This section searches 10 crystals that contain calcium for one with a formation energy of −1.661 eV/atom, to within 0.100 eV/atom. Candidates are calculated one at a time with PBEsol in the unnamed plane-wave code.

Earlier calculations give the volume per atom for each candidate, as shown in the following table.

| candidate | volume per atom (Å³) |
|---|---|
| CaLa2Se4 (I-42d) | 25.25 |
| Ca2Nb2O7 (C2/m) | 15.81 |
| CaPb2 (P6_3/mmc) | 30.84 |
| Ca3GeN (Pm-3m) | 21.51 |
| Ca2ZrTiO6 (P4/mcc) | 12.03 |
| Sr2CaF6 (Immm) | 15.02 |
| CaPd2 (cubic Laves) | 18.34 |
| CaCuP (P6_3/mmc) | 17.84 |
| BaCaRu2O6 (Pm) | 12.11 |
| CaMnBi2 (P4/nmm) | 25.81 |

For crystals that contain calcium, it is known from earlier results that the volume per atom and the formation energy mostly rise together: those with a larger volume per atom tend to have a higher formation energy. This served as a guide in choosing.

1. The first candidate is CaCuP, and its formation energy comes out as −0.904 eV/atom.
2. Since the result lies above the target, the next candidate should have a smaller volume per atom. This is Sr2CaF6, with 15.02 Å³, and its calculation gives −3.947 eV/atom.
3. Since the result lies below the target, the next candidate should have a larger volume per atom. This is Ca2Nb2O7, with 15.81 Å³, and its calculation gives −2.981 eV/atom.

The search therefore ends here. Following the guiding rule and the values computed so far, a volume per atom between 15.81 Å³ and 17.84 Å³ would be expected for the crystal sought, although no untried candidate falls between these two values. The nearest result, against a target of −1.661 eV/atom, was −0.904 eV/atom for CaCuP.